This section searches 13 crystals that contain yttrium for one with an entropy at 298 K of 48.25 J/(K·mol of atoms), to within 1.00 J/(K·mol of atoms). Candidates are calculated one at a time with PBEsol in VASP 6.6.1. The mean atomic mass of every candidate is already known and is listed in the following table.

```json
[
  {"candidate": "La3YSe4", "structure": "Pm-3m", "mean atomic mass (u)": 103},
  {"candidate": "YGe", "structure": "Cmcm", "mean atomic mass (u)": 81},
  {"candidate": "YIn2Cu3O6", "structure": "C2/m", "mean atomic mass (u)": 50},
  {"candidate": "Y2SO2", "structure": "P-3m1", "mean atomic mass (u)": 48},
  {"candidate": "Y2PS", "structure": "P4/mmm", "mean atomic mass (u)": 60},
  {"candidate": "Y2CdHg", "structure": "P4/mmm", "mean atomic mass (u)": 123},
  {"candidate": "YScSi2O7", "structure": "C2", "mean atomic mass (u)": 27},
  {"candidate": "YTi3N4", "structure": "Pm-3m", "mean atomic mass (u)": 36},
  {"candidate": "YInCu2", "structure": "Heusler", "mean atomic mass (u)": 83},
  {"candidate": "RbYS2", "structure": "R-3m", "mean atomic mass (u)": 60},
  {"candidate": "Y3InAg2", "structure": "P-3m1", "mean atomic mass (u)": 100},
  {"candidate": "Y3ScS4", "structure": "Pm-3m", "mean atomic mass (u)": 55},
  {"candidate": "YCo3B2", "structure": "P6/mmm", "mean atomic mass (u)": 48}
]
```

Earlier results for crystals that contain yttrium indicate that a higher mean atomic mass mostly goes together with a higher entropy at 298 K. The choice of candidates was based on this.

1. Starting with YInCu2, the calculated entropy at 298 K is 40.09 J/(K·mol of atoms).
2. The value falls short of the target, and the search therefore moves to a higher mean atomic mass. For La3YSe4, with a mean atomic mass of 103 u, the result is 39.59 J/(K·mol of atoms).
3. For La3YSe4, the value moved away from the target rather than towards it. The mean atomic mass therefore does not determine the outcome on its own, and the search goes on. With the result too low, Y2CdHg is chosen next for its higher mean atomic mass of 123 u. It gives 48.11 J/(K·mol of atoms).

The result agrees with the target of 48.25 J/(K·mol of atoms) within the tolerance, and the search among the crystals ends here.